Our task is to find the uniaxial strain along z at which KF (rock salt) has a volume per atom of 19.31 Å³, within 0.04 Å³. We shall do this by running PBE calculations in the unnamed code. We are limited to a fixed set of settings here, namely -3, -2.5, -2, -1, -0.5, 0, +0.5, +1.5, +2.5 and +3 %, so no other values can be chosen.

Our first calculation is at 0 %. The result is 19.91 Å³.
At the moment the value is too high. It helps to recall that stretching a crystal usually gives it more volume. Following this, we choose -3 %, and the result is 19.31 Å³.
This is within the tolerance, so the search ends here.